Out of 12 crystals of four elements, we want one whose bulk modulus comes to 36 GPa, with a tolerance of 7 GPa. The bulk modulus is computed with PBEsol in VASP 6.6.1, one candidate after another. We start from the mean nearest-neighbour distance of each candidate, which earlier calculations provide. The table shows the values.

| candidate | mean nearest-neighbour distance (Å) |
|---|---|
| Sr2HfTiO6 (Fm-3m) | 2.133 |
| Ta2SbAsO8 (P1) | 1.912 |
| ScAl2InN4 (P4/mmm) | 2.144 |
| Zn2CdSe2S (I-4m2) | 2.428 |
| CuAgRhIr (P3m1) | 2.645 |
| NaLaMg4Sb4 (P2/m) | 2.922 |
| InBAsP (Pmn2_1) | 2.125 |
| Ga4InSb3As2 (I-4m2) | 2.574 |
| Hf2GeSnO8 (Cmmm) | 1.978 |
| Zn2Cd2SeS3 (Fmm2) | 2.397 |
| SnPbSeS (Pmm2) | 2.861 |
| YScGa2N4 (R-3m) | 2.207 |

Within crystals of four elements, earlier results link the two properties. Crystals with a larger mean nearest-neighbour distance mostly have a lower bulk modulus, and we pick the next candidate with this in mind.

First we calculate SnPbSeS and get 48 GPa.

Too high. We pick NaLaMg4Sb4, whose mean nearest-neighbour distance is larger at 2.922 Å, and obtain 41 GPa.

Its value is close enough to 36 GPa, which makes it the crystal we wanted. The search took two runs.